**Searching among lead-doped crystals for a given substitution energy**

Calculations with PBEsol, carried out in VASP for one candidate after another, are used to find which of 10 lead-doped crystals has a substitution energy of 4.6 eV within 0.3 eV.

As a starting point, the change in volume per atom of each candidate is taken from earlier calculations and shown in the table.

| candidate | crystal structure | defect | change in volume (%) |
|---|---|---|---|
| YAl3 | Cu3Au type | Pb-doped, cell of 32 atoms | 1.8 |
| AlGaO3 | R-3 | Pb-doped, cell of 40 atoms | 3.6 |
| SrAgAs | P6_3/mmc | Pb-doped, cell of 24 atoms | 3.4 |
| NiBi | NiAs type | Pb-doped, cell of 32 atoms | −0.1 |
| Al3In | I4/mmm | Pb-doped, cell of 32 atoms | 3.0 |
| ScAlBi2O6 | R-3 | Pb-doped, cell of 40 atoms | −0.3 |
| BN | zinc blende | Pb-doped, cell of 54 atoms | 6.3 |
| TiMoC2 | R-3m | Pb-doped, cell of 28 atoms | 3.5 |
| Al2Ga3InN6 | Pm | Pb-doped, cell of 24 atoms | 5.5 |
| TaNb2VN4 | Pmm2 | Pb-doped, cell of 32 atoms | 2.6 |

Among lead-doped crystals, a larger change in volume per atom has mostly gone together with a higher substitution energy in earlier results, and the search makes use of this.

Calculated first, Pb-doped SrAgAs has a substitution energy of 1.5 eV.

The result lies below the target. The next candidate therefore has a larger change in volume per atom, namely Pb-doped Al2Ga3InN6 at 5.5 %, and gives 5.7 eV.

This is too high, so a crystal with a smaller change in volume per atom comes next: Pb-doped AlGaO3, with 3.6 %. It gives 4.6 eV.

Here the target of 4.6 eV is met, and the crystal in question has been found after three runs.